### Screening crystals that contain boron for a desired formation energy

This section searches 12 crystals that contain boron for one whose formation energy equals 0.5915 eV/atom, allowing a deviation of 0.0500 eV/atom. Each candidate is calculated separately in Quantum ESPRESSO with WC. Each candidate is listed below together with its mean atomic mass, which is already known.

| candidate | mean atomic mass (u) |
|---|---|
| GaBP2 (P3m1) | 35.62 |
| ScAl2B3N6 (P31m) | 17.95 |
| B2SbN (P-4m2) | 39.35 |
| B2AsN (P-4m2) | 27.64 |
| Sc2BC2 (I4/mmm) | 24.95 |
| B2PN (P-4m2) | 16.65 |
| FeCoB2 (P2_1/m) | 34.10 |
| CoRuB2 (P2_1/m) | 45.41 |
| BAs (zinc blende) | 42.87 |
| Sc2Ge2B (I4/mmm) | 49.20 |
| BAs (NiAs type) | 42.87 |
| GaBAsP (Pmm2) | 46.61 |

Earlier results for crystals that contain boron show that those with a higher mean atomic mass mostly also have a higher formation energy. This tendency guides the choice of candidates here.

1. The first candidate is B2PN, with a formation energy of -0.3688 eV/atom.
2. Since the result falls short of the target, the next candidate is chosen with a higher mean atomic mass. This is B2SbN, with a mean atomic mass of 39.35 u, and its calculation yields 0.5687 eV/atom.

The result matches the target of 0.5915 eV/atom within the tolerance, so this crystal is identified as the one sought.